The task is to find, among 12 crystals that contain sulfur, one with a density of 9.0 g/cm³ within 0.3 g/cm³. Candidates are calculated one after another using PBEsol+D3(BJ) in VASP. The mean atomic mass needs no calculation, as it is known for all candidates. It is shown in the table below.

\begin{tabular}{lr}
\hline
candidate & mean atomic mass (u) \\
\hline
BiS (CsCl type) & 121 \\
Ga4SeS3 (P3m1) & 57 \\
Na2S (antifluorite) & 26 \\
PbS (Cmcm) & 120 \\
MnS (rock salt) & 43 \\
ZnS (zinc blende) & 49 \\
MgS (rock salt) & 28 \\
PtSeS (P3m1) & 102 \\
WS (CsCl type) & 108 \\
TaS2 (CdI2 type) & 82 \\
ZnS (P6\_3mc) & 49 \\
MoS2 (P-6m2) & 53 \\
\hline
\end{tabular}

For crystals that contain sulfur, previous calculations suggest that the mean atomic mass and the density tend to rise together. We choose the next candidate on that basis.

1. Our first candidate, Na2S, gives 2.0 g/cm³.
2. The result is below the target, so we move to a crystal with a higher mean atomic mass. We choose PtSeS (102 u), which gives 9.4 g/cm³.
3. The value lies above the target, and the next choice is therefore TaS2, with a lower mean atomic mass of 82 u. Its result is 7.8 g/cm³.

After three runs, the search stops without a match. Judging by the results so far and the rule that guided the search, the crystal we want should have a mean atomic mass between 82 u and 102 u, but none of the untried candidates falls in that range. The closest result was that of PtSeS, at 9.4 g/cm³.